The 11 crystals of space group R-3m are searched for a density of 8.286 g/cm³, within 0.200 g/cm³, by calculating one candidate at a time with optB88-vdW in SIESTA 5.4.2.

Each candidate's mean atomic mass is known beforehand and listed below.

| candidate | mean atomic mass (u) |
|---|---|
| NbS2 | 52 |
| NbMoN2 | 54 |
| MgCN2 | 16 |
| Cd2SeS | 84 |
| SrPbF4 | 62 |
| Ge2SeS | 64 |
| V2Ir3Ru3 | 123 |
| Nb2Mo3 | 95 |
| HfIN | 106 |
| Pb2SeS | 131 |
| Sn2SeS | 87 |

The choice is guided by earlier results for crystals of space group R-3m: where the mean atomic mass is higher, the density is mostly higher as well. For Ge2SeS, the first candidate, the density is 4.757 g/cm³. To bring the value up, HfIN with a higher mean atomic mass (106 u) is calculated next: 8.358 g/cm³. With the result inside the tolerance of the target, this crystal is the one sought. The search took two runs.